### Biaxial strain in the (001) plane needed to reach a target strain normal to the plane in Ti2N (I4_1/amd)

For Ti2N (I4_1/amd), the question is which biaxial strain in the (001) plane gives a strain normal to the plane of -2.2 %, within 0.2 %. Calculations with GFN1-xTB, run in tblite, are used to answer it. Keep in mind that runs exist only for -1.6, -0.8, +0.8 and +1.6 %, so the answer must be one of these settings.

We begin at +0.8 %, where the calculation gives -1.1 %.

The value so far is too high. Since a crystal that is stretched in a plane usually gets thinner across it, the next setting to try is +1.6 %, which gives -2.2 %.

This is close enough to -2.2 % to stop, after two runs in total.